Target: a phonon-limited resistivity at 300 K of 15.4 μΩ cm for TaC (rock salt), within 0.2 μΩ cm. The setting to vary is the pressure. All runs use r2SCAN in the unnamed code. Settings are fixed in advance. They are 0, 4, 8, 12 and 16 GPa, and runs are possible at these only.

First run: at 12 GPa, the value is 16.2 μΩ cm. The value is too high. With only one run, the right direction is unclear. The second run, at 4 GPa, gives 18.7 μΩ cm.

A straight line through the last two runs reaches the target at about 14.6 GPa. The nearest available setting is 16 GPa. It gives 15.3 μΩ cm. This is within the tolerance. The search ends.